The volume per atom of Mg2ZnCdO4 (R3m) depends on the pressure. We look for the pressure at which it equals 10.625 Å³, within 0.020 Å³. All runs use PBE in VASP 6.6.1. The allowed settings are 0, 1.5, 3 and 4.5 GPa, and no others.

We begin at 0 GPa. The result is 10.733 Å³.

The value so far is too high. We know that pressure lowers the volume per atom. This tells us which side to search. The next setting is 3 GPa, and it gives 10.524 Å³.

A linear estimate from the last two runs gives about 1.6 GPa. The nearest setting we can use is 1.5 GPa. There the value is 10.626 Å³.

This lies within the tolerance, so we are done.